Using MEAM in LAMMPS 22 Jul 2025, we search for the biaxial strain in the (0001) plane at which the volume per atom of Cu (hcp) comes to 11.537 Å³, allowing a deviation of 0.030 Å³. We can run the calculation only at -1.6, -0.8, 0, +0.8 and +1.6 %.

We begin at 0 % and obtain 11.806 Å³. So far the value is too high. Given that stretching a crystal usually gives it more volume, the search turns to −1.6 %, where the calculation yields 11.546 Å³. This meets the target 11.537 Å³ within the tolerance and ends the search after two runs.